We are looking among 11 crystals of space group P3m1 for one with a maximum zone-centre phonon frequency without LO shift of 325.94 cm⁻¹, give or take 6.00 cm⁻¹. Candidates are calculated one by one with r2SCAN+D3(BJ) in VASP 6.6.1. Each candidate's mean atomic mass is known beforehand and is listed here.

<table>
<tr><th>candidate</th><th>mean atomic mass (u)</th></tr>
<tr><td>Al4TeSeS2</td><td>47.3</td></tr>
<tr><td>Ga3InSe4</td><td>80.0</td></tr>
<tr><td>NbPtSe2S2</td><td>85.0</td></tr>
<tr><td>Ga4TeSe2S</td><td>74.6</td></tr>
<tr><td>AlGaIn2Sb4</td><td>101.7</td></tr>
<tr><td>Mo2TeSeS2</td><td>77.1</td></tr>
<tr><td>ZrTiSe2S2</td><td>60.2</td></tr>
<tr><td>Ga3InS4</td><td>56.5</td></tr>
<tr><td>ZrHfSe2S2</td><td>82.0</td></tr>
<tr><td>Ga3InTe4</td><td>104.3</td></tr>
<tr><td>GaIn3Se3S</td><td>85.4</td></tr>
</table>

Within crystals of space group P3m1, the maximum zone-centre phonon frequency without LO shift is mostly lower when the mean atomic mass is higher, based on earlier results. We lean on that here.

We start with Ga3InS4. Its maximum zone-centre phonon frequency without LO shift is 356.37 cm⁻¹. Since the value is too high, we try ZrTiSe2S2, which has a higher mean atomic mass of 60.2 u. Result: 347.29 cm⁻¹. A linear estimate from the last two points lands at about 68.9 u for mean atomic mass. The closest remaining candidate is Ga4TeSe2S (74.6 u), which gives 319.97 cm⁻¹. That matches the target of 325.94 cm⁻¹, and the search ends with this crystal.